# Solution: tuning the maximum zone-centre phonon frequency without LO shift of BN (P6_3/mmc) through the strain along [1-100] under uniaxial stress

I search for the strain along [1-100] under uniaxial stress at which the maximum zone-centre phonon frequency without LO shift of BN (P6_3/mmc) comes to 1417 cm⁻¹, accepting a deviation of 3 cm⁻¹. Each run is a vdW-DF-cx calculation in SIESTA 5.4.2. Only the following settings can be computed: -1, 0, +1 and +2 %.

I start at 0 %, which gives 1386 cm⁻¹. The result falls short of the target. I do not yet know the direction, so I try +1 % next, giving 1368 cm⁻¹. A linear estimate from the last two runs puts the target at about −1.7 %. I use the nearest setting, −1 %, and obtain 1416 cm⁻¹. This is within the tolerance, so the search ends here after three runs.

The table below lists every run I made, in the order I made them.

```
strain (%)	max. phonon at Γ, no LO shift (cm⁻¹)
0	1386
1	1368
-1	1416
```